### Screening of crystals that contain tantalum for a chosen formation energy

This search covers 13 crystals that contain tantalum. It looks for a formation energy of −0.63 eV/atom, within 0.05 eV/atom. Each run is a PBE calculation in VASP for a single candidate. For each candidate, the mean atomic mass is already known. It is given below.

| candidate | structure | mean atomic mass (u) |
|---|---|---|
| TaNb6P7 | R-3m | 68.23 |
| TaCu | C2/m | 122.25 |
| TaV2MoCN3 | P3m1 | 54.10 |
| ScTaNb2Re2 | Imm2 | 130.69 |
| TaMnP | Pnma | 88.95 |
| Ta5NbN6 | Cm | 90.14 |
| TaAg2AsO6 | R-3 | 56.76 |
| Ta4W2CN5 | Pm | 97.79 |
| Ta2Zn2O7 | C2/m | 54.97 |
| TaWGe4 | Cmmm | 109.22 |
| MgTa2PbN4 | I-4m2 | 81.18 |
| TaAs2 | I4/mmm | 110.26 |
| TaWN2 | P-6m2 | 98.20 |

Guide for the search: earlier results for crystals that contain tantalum. In these, the formation energy is mostly higher where the mean atomic mass is higher. Run 1: TaAs2. Result: −0.23 eV/atom. The last result is too high. A crystal with a lower mean atomic mass is next. This is Ta4W2CN5, with a mean atomic mass of 97.79 u. It gives −0.77 eV/atom. A linear estimate from the last two results gives a mean atomic mass of about 101.02 u. The closest remaining candidate is TaWN2, with 98.20 u. Its result is −0.59 eV/atom. The condition is fulfilled by this crystal. No further candidates are examined.